## Nitrogen interstitials screened for a target defect formation energy

One candidate at a time, PET-MAD-S 1.6 calculations in UPET are used to find which of 10 nitrogen interstitials reaches a defect formation energy of 1.68 eV, to within 0.20 eV.

From earlier calculations, the maximum shift of a host atom is available for every candidate. These values are tabulated below.

```
candidate	crystal structure	defect	max. shift of a host atom (Å)
HfTa3C4	R-3m	N interstitial, +3% biaxial strain in the (111) plane, cell of 33 atoms	0.514
MoAs	P6_3/mmc	N interstitial, cell of 33 atoms	0.471
Zr	hcp	N interstitial, cell of 37 atoms	0.034
Nb	bcc	N interstitial, cell of 33 atoms	0.406
Hf4BN3	Pm-3m	N interstitial, cell of 33 atoms	0.265
Ti2Ag	I4/mmm	N interstitial, +2% biaxial strain in the (001) plane, cell of 28 atoms	0.280
ScAlN2	R-3m	N interstitial, cell of 33 atoms	0.634
HfTiN2	P4/mmm	N interstitial, cell of 33 atoms	0.678
Ir3W	P6_3/mmc	N interstitial, cell of 25 atoms	0.158
LiPt	CsCl type	N interstitial, cell of 33 atoms	0.351
```

For nitrogen interstitials, a larger maximum shift of a host atom has mostly been found together with a higher defect formation energy in earlier results. The next candidate was selected on this basis.

1. For the N interstitial in Ti2Ag, taken first, the defect formation energy is found to be -2.71 eV.
2. Too low. Next is the N interstitial in ScAlN2, whose maximum shift of a host atom is larger (0.634 Å). Result: 3.41 eV.
3. The target corresponds, by a straight line through the two latest results, to a maximum shift of a host atom of about 0.534 Å. The N interstitial in HfTa3C4 is closest at 0.514 Å. It gives 2.29 eV.
4. From a straight line through the latest two points, a maximum shift of a host atom of about 0.449 Å is expected. The N interstitial in MoAs (0.471 Å) is calculated next: 1.44 eV.

Result after four runs: the interval from 0.471 Å to 0.514 Å is indicated for the maximum shift of a host atom, but no candidate left untried lies inside it. The nearest value was 1.44 eV, found for the N interstitial in MoAs. The search is recorded as ending without a match.